Selecting among crystals that contain tin by their band gap

The question addressed here is which of 13 crystals that contain tin reaches a band gap of 2.2 eV, allowing a deviation of 0.1 eV. Candidates were calculated singly with SCAN in VASP 6.6.1. All calculations start from structures relaxed with PBEsol.

The table below lists the mean atomic mass of each candidate, which is already known.

| candidate | mean atomic mass (u) |
|---|---|
| Sn4TeSeS6 (R3m) | 72.8 |
| SiGeSn2O6 (R3) | 43.4 |
| AlCu6Sn (Pmm2) | 65.9 |
| Si2SnO6 (C2) | 30.1 |
| NaLaSn2O6 (I-42m) | 49.5 |
| MnAu2SnS4 (I-42m) | 87.0 |
| Si3Sn (Fmm2) | 50.7 |
| SrSnO2 (P2_1/m) | 59.6 |
| Si6GeSn4C (P-4m2) | 60.7 |
| BaCuSnO4 (I4mm) | 54.8 |
| Sn4SbAs3 (Pm-3m) | 102.7 |
| SnO2 (Pbcn) | 50.2 |
| HfSnS4 (P-4m2) | 70.9 |

Earlier results for crystals that contain tin show that those with a higher mean atomic mass mostly have a smaller band gap. This tendency guides the choice of the next candidate.

Starting with SnO2, the result is 1.8 eV. The next candidate is SiGeSn2O6, selected for its lower mean atomic mass of 43.4 u, since the previous value was too low. Its result is 2.2 eV. The result falls within the tolerance, so this crystal is the one that was looked for, and the search ends after two runs.